One candidate at a time, the effective electron mass of 9 crystals of three elements is calculated with WC in GPAW until one comes to 0.486 mₑ, within 0.020 mₑ. Before these calculations, all structures were relaxed with PBEsol.

Candidates and their band gap, from prior calculations:

```
candidate,structure,band gap (eV)
ScInO3,R32,2.8
NbBiO4,I4_1/amd,2.7
AlGa3P4,P-43m,1.5
AlGaO3,R3m,2.9
GaIn2P3,I-4m2,0.8
LiNO3,R-3c,3.1
SnC3O8,C2,2.9
InPO4,P3_121,3.1
Si2P2O,Cmc2_1,1.2
```

Earlier results for crystals of three elements show that those with a larger band gap mostly have a larger effective electron mass. This guides the choice.

Starting with LiNO3 gives an effective electron mass of 3.744 mₑ.

This is too high, so the next candidate has a smaller band gap: Si2P2O, with 1.2 eV. It gives 0.418 mₑ.

To bring the value up, AlGa3P4 is taken next, with a larger band gap of 1.5 eV. It gives 0.309 mₑ.

Contrary to the rule of thumb, AlGa3P4 is further from the target than the previous candidate. The band gap is not the only factor. Since the value is below the target, a candidate with a larger band gap follows: NbBiO4, at 2.7 eV. Result: 0.483 mₑ.

The target value 0.486 mₑ is met by this crystal, and the search stops.